Tuning the median optical transition energy of AlAgO2 (R-3m) by share of Al replaced by Sc

We looked for the share of Al replaced by Sc at which AlAgO2 (R-3m) has a median optical transition energy of 4.91 eV, to within 0.02 eV, using PBEsol in VASP 6.6.1. Runs were only possible at 0, 33.3, 66.7 and 100 %.

The first run, at 66.7 %, gave 5.04 eV. Too high. With only one point the direction was unclear, so we ran a second calculation at 100 %, which gave 5.28 eV. The last two runs, joined by a straight line, pointed to about 49 %. The next run was at 33.3 %, the nearest available setting, and gave 4.90 eV. It lay within the tolerance, and the search stopped there.